The question here is which of 15 crystals of three elements has a maximum zone-centre phonon frequency without LO shift of 1261.86 cm⁻¹, within 30.00 cm⁻¹, where the maximum zone-centre phonon frequency without LO shift is calculated with SevenNet-l3i5 in SevenNet one candidate at a time.

For each candidate, the mean nearest-neighbour distance is known from earlier work, and the table below summarises it.

```
candidate            mean nearest-neighbour distance (Å)
ZrVC2 (P4/mmm)                                    2.2294
TaW2N3 (P-6m2)                                    2.1936
Mg2GeO4 (I-42d)                                   1.8398
In2AuSb3 (P-3m1)                                  2.9302
ZrRh3B2 (P6/mmm)                                  2.3151
Cu6SnSb (P4/mmm)                                  2.7307
NbWMo2 (P2/m)                                     2.7335
BaVBi2 (I4/mmm)                                   3.1396
Zr3HfN4 (P4/mmm)                                  2.2618
SiCO4 (Cc)                                        1.4210
SnS2O6 (Pa-3)                                     1.6134
BaPt2Se3 (P4_12_12)                               2.6035
Si6SnPb (P-42m)                                   2.4819
Hf2SN2 (P6_3/mmc)                                 2.2571
ZrTi3Se8 (P-4m2)                                  2.5350
```

Since earlier results for crystals of three elements show that those with a larger mean nearest-neighbour distance mostly have a lower maximum zone-centre phonon frequency without LO shift, we let the mean nearest-neighbour distance guide which candidate comes next.

The search begins with ZrVC2, at 618.95 cm⁻¹.

Below target. A candidate with a smaller mean nearest-neighbour distance is taken: SiCO4, mean nearest-neighbour distance = 1.4210 Å, giving 1245.77 cm⁻¹.

Since the result agrees with the target value, 1261.86 cm⁻¹, within the tolerance, this is the crystal we wanted.